Candidates among crystals that contain indium for a set effective electron mass

PBE+D4 calculations in CP2K 2026.2 are run on 12 crystals that contain indium, one at a time, until one shows an effective electron mass of 0.306 mₑ within 0.010 mₑ. From earlier calculations, the candidates have the following minimum direct gaps:

```
candidate	structure	minimum direct gap (eV)
AlGa2In3P6	P31m	0.95
In2SiO5	Pnma	2.11
In5AsP4	I-4m2	0.33
AlGa2InAs4	P-4m2	0.37
InP	wurtzite	0.61
NaSrIn3P4	P-43m	0.34
GaInSe2	P6_3mc	0.37
NaCaIn3P4	P-43m	0.59
In2SeS	P-3m1	0.49
Al3GaInP5	Imm2	1.47
In2SeS	P-6m2	0.37
AlGa2InP4	P-4m2	1.46
```

Earlier calculations on crystals that contain indium show minimum direct gaps and effective electron masses rising mostly together: a larger minimum direct gap tends to come with a larger effective electron mass. The search relies on this.

1. For AlGa2InP4, the first candidate, the calculated effective electron mass is 0.192 mₑ.
2. Since the value falls short of the target, we pick In2SiO5, with a larger minimum direct gap of 2.11 eV. Its result is 0.300 mₑ.

With this result, the crystal fits the target of 0.306 mₑ, and no further candidates are needed. The search took two runs.